This entry identifies which of 14 crystals of space group R3m that contain arsenic has a mean nearest-neighbour distance of 2.44 Å, within 0.01 Å. It calculates the mean nearest-neighbour distance for one candidate at a time with PBE in SIESTA 5.4.2. The candidates and their known mean atomic masses are as follows.

| candidate | mean atomic mass (u) |
|---|---|
| AlGa3SbAsP2 | 61.85 |
| ZnSnAsP | 72.50 |
| V2MnCoAs2 | 60.93 |
| MgIrAs2 | 91.59 |
| ZnPbAsP | 94.62 |
| ZnGeAsP | 60.98 |
| GaIn4As2N3 | 72.09 |
| AlGa4SbAs4 | 72.73 |
| Ga4AsP3 | 55.84 |
| NiAgAsBr | 80.35 |
| ZnSiAsP | 49.84 |
| GaIn3As4 | 89.23 |
| K4ZnBiAs | 72.24 |
| Al5As2P3 | 37.77 |

Earlier results for crystals of space group R3m that contain arsenic show that those with a higher mean atomic mass mostly have a larger mean nearest-neighbour distance. This guides the choice of candidates.

The first result, for ZnPbAsP, is 2.54 Å.

Too high. A candidate with a lower mean atomic mass follows, namely GaIn3As4 at 89.23 u, and yields 2.62 Å.

The step to GaIn3As4 goes the wrong way despite the rule of thumb. The mean atomic mass guides the search only roughly. Since the value lies above the target, the search picks AlGa4SbAs4, whose mean atomic mass of 72.73 u is lower. It gives 2.52 Å.

A straight line through the last two results reaches the target at a mean atomic mass near 59.53 u. Nearest among those left is V2MnCoAs2 (60.93 u), with a result of 2.37 Å.

A linear estimate from the last two results places the target near a mean atomic mass of 66.44 u. The closest candidate left is AlGa3SbAsP2, at 61.85 u, which yields 2.46 Å.

That is too high, so the next candidate has a lower mean atomic mass: ZnGeAsP, with a mean atomic mass of 60.98 u. It gives 2.43 Å.

This crystal is the one the search looks for, so the search stops here.